**Finding the share of Si replaced by Sn that gives SiGe (zinc blende) the wanted density**

This search concerns SiGe (zinc blende). We want the share of Si replaced by Sn at which its density is 5.6 g/cm³, within 0.1 g/cm³. All runs use LDA in VASP. Only the settings 0, 25, 50, 75 and 100 % can be used for the runs.

Run 1 is at 75 %. We get 5.3 g/cm³. The result is below the target. To find the direction, we run at 50 %. This gives 5.0 g/cm³. A linear estimate from the last two runs gives about 100 %. The nearest setting available is 100 %. There we get 5.6 g/cm³. We are close enough to 5.6 g/cm³ now, so we stop. In total we made three runs.

The next table shows every run described above, in order.

```
share replaced (%)  density (g/cm³)
75                              5.3
50                              5.0
100                             5.6
```